This section finds the pressure that gives Mg2Pb (antifluorite) a density of 5.79 g/cm³. The tolerance is 0.04 g/cm³. MS2 calculations in GPAW are used. The choice of setting is limited to 0, 2, 4 and 8 GPa.

At 0 GPa, the first run gives 5.32 g/cm³. The value so far is too low. Since pressure raises the density, the next setting is 4 GPa. It gives 5.78 g/cm³. The result meets the target of 5.79 g/cm³ within the tolerance. The search ends after two runs.